We sought the share of Si replaced by Sn at which the lattice parameter a of Si5Ge4C (Imm2) reaches 4.042 Å within 0.020 Å, using PET-OMat-S calculations in UPET. Calculations are available only at the following settings: 0, 40, 60, 80 and 100 %.

The first setting, 100 %, gives a value of 4.233 Å. Since the initial calculation was performed at the extreme setting and already exceeded the target, the search could continue in one direction only. The setting 60 % was examined next and yielded 4.052 Å. The result is within the tolerance, so no further runs were required.